Screening crystals that contain germanium by maximum zone-centre phonon frequency without LO shift

Among 13 crystals that contain germanium, the aim was to find one whose maximum zone-centre phonon frequency without LO shift is 225.86 cm⁻¹, give or take 30.00 cm⁻¹. Each candidate was calculated in turn with GFN1-xTB, using tblite 0.8.0. For each candidate, the mean nearest-neighbour distance is known from earlier work, and I've listed it below.

| candidate | mean nearest-neighbour distance (Å) |
|---|---|
| Si7Ge3 (R3m) | 2.4359 |
| Si7GeSn4 (Pm) | 2.4449 |
| SiGe (P2_1/m) | 2.4470 |
| Si5Ge5PbC (Cm) | 2.3005 |
| SiGe5 (P3m1) | 2.4908 |
| Si2Ge3C5 (Cm) | 1.8472 |
| Si3Ge5Sn2 (Imm2) | 2.4702 |
| Ge7Sn (P-43m) | 2.5221 |
| Ge5Sn4C (R3m) | 2.4084 |
| SiGe7 (Amm2) | 2.4912 |
| GeSnC14 (Amm2) | 1.6228 |
| Ge7Pb (I-42m) | 2.5331 |
| Si2Ge3Sn (C222) | 2.4797 |

For crystals that contain germanium, previous results suggest that where the mean nearest-neighbour distance is larger, the maximum zone-centre phonon frequency without LO shift is mostly lower. I let that guide the search.

SiGe was calculated first and gave a maximum zone-centre phonon frequency without LO shift of 429.34 cm⁻¹. With the result too high, I turned to Ge7Pb, which has a larger mean nearest-neighbour distance (2.5331 Å), and obtained 217.83 cm⁻¹. So this is the crystal in question, and the search ended after two runs.